## Finding a crystal with a target density among crystals that contain magnesium

The aim is to find, among 9 crystals that contain magnesium, a crystal whose density is 4.1 g/cm³ to within 0.1 g/cm³. The density was computed with MACE-MPA-0 in MACE, one candidate at a time. We list below the mean atomic mass of all candidates, which is known beforehand.

| candidate | structure | mean atomic mass (u) |
|---|---|---|
| Mg3As2 | P-3m1 | 44.55 |
| Mg5HgTe6 | P3m1 | 90.64 |
| Mg5ZnO6 | P31m | 23.57 |
| Mg3HgO4 | Cmmm | 42.19 |
| Mg2ZnCdTe4 | Cm | 92.10 |
| Mg2ZnC3N6 | C2/m | 19.51 |
| MgZr4O8 | R-3m | 39.78 |
| BaSrMg4Bi4 | P-3m1 | 115.81 |
| Mg4ZnO5 | C2/m | 24.26 |

Earlier results for crystals that contain magnesium show that those with a higher mean atomic mass mostly have a higher density. We use this to guide the choice of candidates. A first calculation for MgZr4O8 gives 4.7 g/cm³. Since the result is too high, we moved to a lower mean atomic mass and calculated Mg2ZnC3N6 (19.51 u), obtaining 2.8 g/cm³. This is too low, so the next candidate should have a higher mean atomic mass. We chose Mg4ZnO5, with a mean atomic mass of 24.26 u, which gives 4.1 g/cm³. The search is complete: this is the crystal being looked for.